Screening of crystals that contain aluminium by minimum direct gap

The aim was to find which of 12 crystals that contain aluminium had a minimum direct gap of 5.0 eV, within 0.3 eV. The minimum direct gap was calculated for one candidate at a time with PBE0 in VASP 6.6.1. The crystal structures had been relaxed with PBEsol beforehand. The table below lists the known mean atomic mass of each candidate.

| candidate | structure | mean atomic mass (u) |
|---|---|---|
| AlGa2InO6 | R3 | 37.7 |
| AlInBN3 | P3m1 | 32.4 |
| Sc2AlBiO6 | R3 | 42.2 |
| YbYAl2O6 | P-3m1 | 41.2 |
| Al2O3 | R-3c | 20.4 |
| YScAl2N4 | C2/m | 30.5 |
| AlGa4SbAs4 | I-4m2 | 72.7 |
| AlF3 | ReO3 type | 21.0 |
| Al5InP6 | P3m1 | 36.3 |
| YScAl4N6 | Cm | 27.2 |
| YAlO3 | P3m1 | 32.8 |
| AlGa3Sb3As | R3m | 84.5 |

Among crystals that contain aluminium, earlier results had shown that the minimum direct gap was mostly smaller where the mean atomic mass was higher. The candidates were picked with this in mind. For AlGa4SbAs4, the first candidate, the minimum direct gap came out as 1.8 eV. Since the value fell short of the target, Sc2AlBiO6, with its lower mean atomic mass of 42.2 u, was taken next, giving 4.4 eV. From the last two results, a linear estimate placed the target near a mean atomic mass of 35.2 u. The candidate closest to this, Al5InP6 with 36.3 u, gave 3.6 eV. Against the rule of thumb, Al5InP6 took the result further from the target. The mean atomic mass was clearly not the only factor, and the search continued. Being too low, the result pointed to a lower mean atomic mass. YScAl4N6 (27.2 u) was calculated next and gave 4.8 eV. The crystal sought had been found, after four runs.